Dependence of the band gap of NaLaCd4P4 (P2/m) on the share of Cd replaced by Zn

This section determines the share of Cd replaced by Zn that brings the band gap of NaLaCd4P4 (P2/m) to 1.03 eV, to within 0.02 eV, using HSE06@PBE as implemented in GPAW. Structural relaxation was done separately, with PBEsol, before the properties were calculated. Calculations are available only at the settings 0, 25, 50, 75 and 100 %.

At 25 %, the first calculation yields 1.34 eV. This is too high. A single run does not show which way the setting should move, so a second run is made at 50 %. It gives 1.33 eV. Since the previous step was in the right direction but too short, the search goes further, to 75 %, where the result is 1.15 eV. From the last two runs, a linear estimate puts the target at roughly 92 %. At 100 %, the nearest setting available, the result is 1.04 eV. This is close enough to the target of 1.03 eV, and the search stops.